# Search across crystals of space group Pmmm that contain platinum for a given density of states near the Fermi level

This workflow searches 13 crystals of space group Pmmm that contain platinum for a density of states near the Fermi level of 1.28 states/eV per atom, accepting results within 0.05 states/eV per atom. Each candidate is calculated in turn with LDA in VASP. Earlier calculations give the following values of volume per atom for the candidates.

| candidate | volume per atom (Å³) |
|---|---|
| AlCuAgPt | 13.86 |
| CrFeNi4Pt2 | 11.60 |
| Pt3GeS4 | 18.77 |
| Co2NiPt | 11.41 |
| CoNi4PdPt2 | 11.89 |
| PtIrWMo | 14.64 |
| Pt3PbS4 | 20.42 |
| FeNi4PdPt2 | 11.99 |
| MnFeNi4Pt2 | 11.69 |
| FeCoNi4Pt2 | 11.48 |
| LiCdAu2Pt4 | 15.34 |
| Pt3SnS4 | 19.75 |
| TiFeNi4Pt2 | 11.93 |

The search draws on a trend seen in earlier results for crystals of space group Pmmm that contain platinum, where a larger volume per atom mostly comes with a lower density of states near the Fermi level.

1. The first candidate is CoNi4PdPt2, with a calculated density of states near the Fermi level of 1.49 states/eV per atom.
2. Since the value is too high, AlCuAgPt is tried next because of its larger volume per atom of 13.86 Å³. Its result is 0.37 states/eV per atom.
3. Linear estimate for the volume per atom at the target: about 12.26 Å³. Nearest remaining candidate: FeNi4PdPt2, at 11.99 Å³, giving 1.27 states/eV per atom.

As this falls within the tolerance, the search ends with this crystal after three runs.